This section determines the biaxial strain in the (0001) plane at which NbS (NiAs type) attains a density of 6.546 g/cm³, with a tolerance of 0.010 g/cm³. All runs use MS2 in GPAW. The settings open to calculation are 0, +1, +2 and +3 %.

Starting at 0 %, we obtain 6.709 g/cm³. The value so far is too high. It is known that stretching a crystal usually lowers its density. The next setting is therefore +1 %, on the side this points to. It gives 6.630 g/cm³.

By a linear estimate, the target lies at about +2.1 %. The closest setting we can use is +2 %, which gives 6.550 g/cm³. The tolerance is satisfied. The search therefore ends.